For ZnNiCu2 (P4/mmm), the pressure that gives a lattice parameter c of 3.6151 Å within 0.0020 Å is determined with PET-OMAD-S, using UPET. Runs are possible only at the following settings: 0, 1.5, 3, 4.5 and 6 GPa.

A first run is made at 0 GPa and gives 3.6493 Å. The value obtained so far is too high. Since pressure usually shortens the lattice parameters, 1.5 GPa was run next, and 3.6380 Å was obtained. The last two runs, joined by a straight line, point to about 4.5 GPa. The nearest setting that can be used is 4.5 GPa, where 3.6163 Å is found. At 4.5 GPa, the value of 3.6163 Å lies within the tolerance of the target, and the search is ended after three runs.